**Setting the band gap of NaCl (rock salt) by adjusting the pressure**

The aim is to find the pressure giving NaCl (rock salt) a band gap of 8.85 eV, accurate to 0.04 eV. Each run is a G0W0@PBEsol calculation in VASP. Structures were not relaxed in these runs but taken from a prior relaxation with PBEsol. We can run calculations at 0, 2, 4, 6 and 8 GPa and at no other settings.

At 6 GPa, the first value obtained is 8.68 eV.

Too low, then, and with one run there is no telling which direction helps. A run at 2 GPa follows and yields 8.27 eV.

From a straight line through the last two runs, the target should lie near 7.7 GPa. A run at 8 GPa, the nearest setting on offer, gives 8.87 eV.

That is within the tolerance, and the search is complete.